Runs with PBE in Quantum ESPRESSO are used to find the biaxial strain in the (110) plane at which Cs2SnPbBr6 (P4/mmm) reaches a density of 4.204 g/cm³. A deviation of up to 0.010 g/cm³ is accepted. Calculations can be done for -2.4, -1.2, 0, +1.2 and +2.4 % and for no other setting.

A run at +2.4 % comes first. It gives 4.095 g/cm³. The value so far is too low. We know that stretching a crystal usually lowers its density. This points to 0 % as the next setting. It gives 4.200 g/cm³. This falls within the tolerance of the target value, 4.204 g/cm³. The search ends after two runs.